**Reaching a chosen lattice parameter c in Si2Ge2Sn (Cm) by adjusting share of Ge replaced by C**

Calculations with LDA in SIESTA are used to determine the share of Ge replaced by C at which the lattice parameter c of Si2Ge2Sn (Cm) comes to 5.5430 Å, within a tolerance of 0.0040 Å. Runs can be made at 0, 25, 50 and 75 %, but not at values in between or beyond these.

The first run, at 75 %, gives 5.1325 Å. The first run already used a setting at one end of the available range, and its value came out too low. Only settings on one side of it are therefore left to try, so the search moves on to 25 %, which gives 5.5404 Å. Since this is within the tolerance, no further runs are needed, and the search ends after two runs.